## Pressure as a control parameter for the lattice parameter a of YSe (rock salt)

For YSe (rock salt), the pressure required to bring the lattice parameter a to 5.6854 Å, within 0.0020 Å, was established by a series of PBEsol calculations with VASP. No runs are possible at settings other than 0, 0.5, 1 and 1.5 GPa.

A first run at 0 GPa gave 5.6917 Å. The value obtained so far was too high. Since pressure usually shortens the lattice parameters, the search moved to 1 GPa, which gave 5.6705 Å. A straight line through the last two runs reaches the target at about 0.30 GPa. The nearest available setting, 0.5 GPa, gave 5.6811 Å. Although the target of 5.6854 Å is bracketed by the results for the neighbouring settings 0 GPa and 0.5 GPa, both deviate from it by more than the tolerance. The best agreement is found for 0.5 GPa, with 5.6811 Å. By linear interpolation, the target would be reached at roughly 0.30 GPa.